## Selecting from films that contain aluminium by band gap

Target: a band gap of 0.372 eV ± 0.070 eV, sought among 11 films that contain aluminium. Each candidate is a separate PBEsol calculation in GPAW.

Values of mean nearest-neighbour distance from earlier calculations are listed for every candidate below.

```
candidate          crystal structure                    film  mean nearest-neighbour distance (Å)
Al2GaInTe3Se(010)               Immm                  11.7 Å                               2.7968
AlInO3(11-20)                    R3c                  10.3 Å                               1.9169
AlB2AsP2(010)                   Imm2                   3.4 Å                               1.9897
AlCo2Ir(010)                    Immm                   8.2 Å                               2.4552
AlGaInAs3(11-20)                P3m1                   4.1 Å                               2.4438
Al4SbAs2P(010)                    Cm                   8.1 Å                               2.4246
Li2AlCuAs2(11-20)                R3m                   4.1 Å                               2.4319
AlGa2Bi3(100)                  I-4m2                   6.7 Å                               2.7390
Al2AsP(100)                   Pmn2_1                   3.9 Å                               2.3318
Sc3Al(111)                Cu3Au type                   5.1 Å                               2.9315
SrAl2Si2(11-20)                    –  8 Å, Sr at the surface                               2.6005
```

Among films that contain aluminium, a larger mean nearest-neighbour distance has mostly gone with a smaller band gap in earlier results. The search used this as a guide.

The first candidate is Li2AlCuAs2(11-20), with a band gap of 1.132 eV. To bring the value down, a candidate with a larger mean nearest-neighbour distance is needed. AlGa2Bi3(100), whose mean nearest-neighbour distance is 2.7390 Å, gives 0.000 eV. Taking the last two results as points on a straight line places the target at a mean nearest-neighbour distance near 2.6381 Å. With 2.6005 Å, SrAl2Si2(11-20) is the nearest remaining candidate. It gives 0.388 eV. The result lies within the tolerance, which makes this the crystal being looked for.